Using VASP 6.6.1 with PBE+D3(BJ), we looked for the strain along [0001] under uniaxial stress at which GaIn3Se4 (P3m1) attains a uniaxial stress of 0.169 GPa, accepting results within 0.030 GPa. Runs are available at -1, -0.5, +0.5 and +1 % and at no other settings.

At -0.5 %, the starting point, the result is -0.172 GPa.

The value so far is too low. Since more stretching needs more tensile stress, the next run moved to +1 %, which gave 0.331 GPa.

Following a straight line through the two most recent runs, we expect the target around +0.52 %. At +0.5 %, the nearest available setting, we obtain 0.175 GPa.

This is close enough to 0.169 GPa to satisfy the tolerance, and the search stops at this point.